This search covers 9 crystals of space group R3m. The target maximum zone-centre phonon frequency without LO shift is 267.15 cm⁻¹, within 20.00 cm⁻¹. Candidates are calculated one after the other with PET-OMat-S+D3(BJ) in UPET 0.3.1.

The candidates, with their known mean atomic mass:

```
candidate   mean atomic mass (u)
BiPTe2Se                  114.83
Y2Sc2InN5                  45.26
NiICl                      73.68
TaMo2SbO11                 44.71
ZnSnSe2                    85.51
Ga2O3                      37.49
Al4AsP3                    34.47
Al3In2AsP4                 50.94
Sc4CdAs4S                  62.40
```

Among crystals of space group R3m, a higher mean atomic mass mostly goes with a lower maximum zone-centre phonon frequency without LO shift, according to earlier results. We use this to choose the next candidate.

Start with NiICl. The run gives 237.63 cm⁻¹.

The result is too low. Next is a crystal with a lower mean atomic mass: Al3In2AsP4, with 50.94 u. It gives 465.42 cm⁻¹.

A linear estimate places the target near a mean atomic mass of 70.73 u. The next candidate is Sc4CdAs4S (62.40 u), the closest of those remaining, with a result of 368.78 cm⁻¹.

Status after three runs: no crystal found. The wanted mean atomic mass lies between 62.40 u and 73.68 u, according to the data and the search rule. No candidate left to try has a mean atomic mass in this window. The closest result came from NiICl (237.63 cm⁻¹).